For NiCu (R-3m), the biaxial strain in the (0001) plane is adjusted until the volume per atom comes to 10.425 Å³, within 0.030 Å³. The volume per atom is calculated with PBEsol in VASP 6.6.1. Runs are available only at -3.6, -2.4, -1.2 and 0 %.

Run one is at 0 % and gives 10.776 Å³.

The last result was too high. The next setting was chosen on the side indicated by a known effect. That effect is that stretching a crystal usually gives it more volume. With -2.4 %, the value is 10.427 Å³. This meets the target. At -2.4 %, the value is 10.427 Å³.